We want to find, among 16 crystals that contain indium, a crystal with a mean nearest-neighbour distance of 2.8342 Å, allowing 0.0300 Å either way. The mean nearest-neighbour distance is calculated one candidate after another with r2SCAN+rVV10 in the unnamed plane-wave code.

For each candidate we already know the mean atomic mass, as shown in the following table.

```
candidate	structure	mean atomic mass (u)
InS	R3m	73.4
InCuSn2	P4/mmm	103.9
InNi4Ge3	Im-3m	70.9
Y2In8Co	P4/mmm	105.0
InSe	R3m	96.9
InBP2	P-3m1	46.9
In2CdGeO6	P-6m2	51.1
In3SbTe3Se3	Pm	108.6
Y2InN3	P4/mmm	55.8
InCuAu2	I4/mmm	143.1
In4Se3S	Pm-3m	91.0
InNi	CsCl type	86.8
In4SeS3	R3m	79.3
In2Ag3BiO6	C2/m	71.5
In2CuAgSe4	I-4	89.6
Al3GaInSb5	R3m	87.4
```

Earlier results for crystals that contain indium show that those with a higher mean atomic mass mostly have a larger mean nearest-neighbour distance, and we use this to guide the choice among the candidates.

For In2CdGeO6, our first candidate, the result is 1.9815 Å. The value lies below the target, so the next candidate should have a higher mean atomic mass. We take In3SbTe3Se3, with 108.6 u, and obtain 2.7807 Å. That falls short, so we pick a candidate with a higher mean atomic mass, namely InCuAu2 (143.1 u), which yields 2.8270 Å. The result meets the condition, so this is the crystal sought, found after three runs.